This search goes through 11 crystals of space group P3m1 to find one with an effective electron mass of 0.70 mₑ within 0.05 mₑ. The calculations use LDA (VWN) in FLEUR MaX-R8.1, one crystal at a time. The crystal structures used here had been relaxed beforehand with PBE.

For each candidate, the minimum direct gap is already known from previous calculations. The values are:

```
candidate   minimum direct gap (eV)
BaAlSiH                       1.137
YAlGaN3                       1.491
LaY2ScO6                      3.602
LaLu2ScO6                     3.611
Zn5PbS6                       1.207
Cd3SnSe2S2                    0.669
Zn5SnS6                       0.899
Zn5HgS6                       0.665
MgZnSe2                       1.311
YAlInN3                       1.872
Zn2SeS                        1.145
```

The choice of candidates is guided by earlier results for crystals of space group P3m1, in which a larger minimum direct gap mostly came with a larger effective electron mass. Starting with Zn2SeS, we obtain an effective electron mass of 0.12 mₑ. That is below the target, so we choose YAlInN3, whose minimum direct gap of 1.872 eV is larger. It gives 0.42 mₑ. Since the value is too low, the next candidate is LaY2ScO6, with a larger minimum direct gap of 3.602 eV. Its result is 1.27 mₑ. According to the search rule and the results of the three runs made so far, the wanted minimum direct gap lies between 1.872 eV and 3.602 eV. None of the crystals not yet tried lies in that range. The search therefore ends without a match, the closest result being that of YAlInN3 at 0.42 mₑ.